Calculations with PBEsol in ABINIT 10.8.3 determine at which biaxial strain in the (0001) plane the band gap of LiGaS2 (P-3m1) reaches 1.469 eV, to within 0.010 eV. Only the settings -3, -1.5, 0, +1.5 and +3 % can be computed.

The first run, at 0 %, gives 1.377 eV. This is too low, and a single run does not show which way to go. A second run at -1.5 % gives 1.273 eV. A straight line through the last two runs reaches the target at about +1.3 %. The nearest available setting, +1.5 %, gives 1.466 eV. The value falls within the tolerance, and no further runs are needed.